## Identification of a crystal with a specified bulk modulus among crystals of space group Cm that contain sulfur

This search concerns 12 crystals of space group Cm that contain sulfur, of which one with a bulk modulus within 1.0 GPa of 65.6 GPa is to be found. Each candidate is evaluated separately in LAMMPS with Stillinger-Weber.

Earlier calculations provide the mean nearest-neighbour distance for every candidate, as shown below.

```
candidate    mean nearest-neighbour distance (Å)
Zn2Cd2HgS5                                2.4169
Cd3HgTeSe2S                               2.6029
Hg4Te2SeS                                 2.6279
Zn3CdSeS3                                 2.3904
ZnHg3Te2S2                                2.5350
CdHg2S3                                   2.5309
Zn4Te2SeS                                 2.4682
Zn3TeSeS                                  2.4339
Zn3CdTeSe2S                               2.4643
Zn5Cd5Te8S2                               2.6146
Hg6Te3SeS2                                2.6216
Cd6Te3SeS2                                2.6185
```

Earlier results for crystals of space group Cm that contain sulfur show that those with a larger mean nearest-neighbour distance mostly have a lower bulk modulus. This is used to guide the choice of candidates.

1. Cd3HgTeSe2S was calculated first and yielded 52.3 GPa.
2. As the last result is too low, CdHg2S3, with a smaller mean nearest-neighbour distance (2.5309 Å), was calculated next and gave 66.0 GPa.

The result lies within the tolerance, and the crystal is taken as the one that was looked for.